The question addressed was which of 13 crystals that contain silicon attains a formation energy of -1.777 eV/atom, within 0.060 eV/atom. The formation energy was calculated successively for single candidates, using PBE with SIESTA. Values of volume per atom from earlier calculations are collected below for all candidates.

<table>
<tr><th>candidate</th><th>structure</th><th>volume per atom (Å³)</th></tr>
<tr><td>CoNiIrSi6</td><td>Imm2</td><td>14.05</td></tr>
<tr><td>Si4Ge2Sn3C3</td><td>Cm</td><td>18.99</td></tr>
<tr><td>Si2GeN4</td><td>Pm</td><td>11.44</td></tr>
<tr><td>Si3Ge2Sn</td><td>Cm</td><td>24.25</td></tr>
<tr><td>Ni4Pt3IrSi8</td><td>Pm</td><td>13.82</td></tr>
<tr><td>SiCO4</td><td>P2_1</td><td>10.67</td></tr>
<tr><td>ZnCu2SiO4</td><td>P-3m1</td><td>11.16</td></tr>
<tr><td>Co4PdSi10</td><td>I4/mmm</td><td>13.60</td></tr>
<tr><td>Si11GeSn2C2</td><td>Cm</td><td>19.59</td></tr>
<tr><td>HfTa2Si6</td><td>C222</td><td>15.18</td></tr>
<tr><td>NbWSi4</td><td>P4/mmm</td><td>14.25</td></tr>
<tr><td>PdPtSi2</td><td>P2_1/m</td><td>15.34</td></tr>
<tr><td>SiSn</td><td>CsCl type</td><td>21.87</td></tr>
</table>

Since, for crystals that contain silicon, a larger volume per atom has mostly been accompanied by a higher formation energy in earlier results, candidates are chosen with this in view.

The calculations began with Si11GeSn2C2, whose formation energy came out as 0.346 eV/atom. Since the last result was too high, a candidate with a smaller volume per atom was taken. For SiCO4 (10.67 Å³), -1.766 eV/atom was obtained. This crystal meets the tolerance and is recorded as the result of the search, which required two runs.